For Si2SnC (Pmm2), the pressure is varied until the Fermi velocity equals 8.47 ×10⁵ m/s within 0.02 ×10⁵ m/s. Each run uses PBE in VASP 6.6.1. Runs are possible only at the following settings: 0, 3, 6, 9 and 12 GPa.

A first calculation at 0 GPa gives 8.30 ×10⁵ m/s. Because the starting setting lies at the edge of the range and its result is too low, the remaining settings all lie on one side. Of these, 6 GPa is run next and yields 8.57 ×10⁵ m/s. Fitting a straight line to the last two results puts the target near 3.8 GPa. The run is made at 3 GPa, the nearest available setting, and gives 8.47 ×10⁵ m/s. This meets the target of 8.47 ×10⁵ m/s within the tolerance, and the search is complete after three runs.

For reference, the runs described above are listed below in order of execution.

```
pressure (GPa)  mean Fermi velocity (×10⁵ m/s)
0                                         8.30
6                                         8.57
3                                         8.47
```